Target: an electron affinity of 3.367 eV, within 0.100 eV. Candidates: 11 films that contain germanium. Each is calculated in turn with PW91, using SIESTA. The geometries come from a prior relaxation with PBE. Each candidate's band gap, as found in earlier calculations, is given in the table.

\begin{tabular}{lrrr}
\hline
candidate & crystal structure & film & band gap (eV) \\
\hline
Si5Ge(11-20) & P3m1 & 5.9 Å, H-capped & 1.54 \\
GeSnO4(010) & Cmmm & 6.6 Å & 1.16 \\
Si3Ge4Sn2C(010) & Cm & 3.9 Å & 0.68 \\
Si2GeC(11-20) & R3m & 3.6 Å & 0.84 \\
Ge2SnTe2Se(010) & Cm & 8.5 Å & 0.80 \\
Si4GeSn(010) & Imm2 & 4.0 Å, H-capped & 1.58 \\
GeSe2(010) & Fdd2 & 10.1 Å & 1.03 \\
HfGeO4(100) & Cmmm & 9.9 Å & 0.42 \\
Ba6SiGeI4(010) & Fdd2 & 3.6 Å & 0.91 \\
SiGe(110) & zinc blende & 9.9 Å, H-capped & 1.19 \\
SiGe2(100) & Pmn2\_1 & 6.0 Å, H-capped & 1.60 \\
\hline
\end{tabular}

Since earlier results for films that contain germanium mostly pair a larger band gap with a smaller electron affinity, the search is guided by the band gap.

For GeSe2(010), the first candidate, the electron affinity is 4.748 eV. The value exceeds the target, so the choice moves to a larger band gap. Si5Ge(11-20) (1.54 eV) gives 3.349 eV. That is the crystal we were looking for, found after two runs.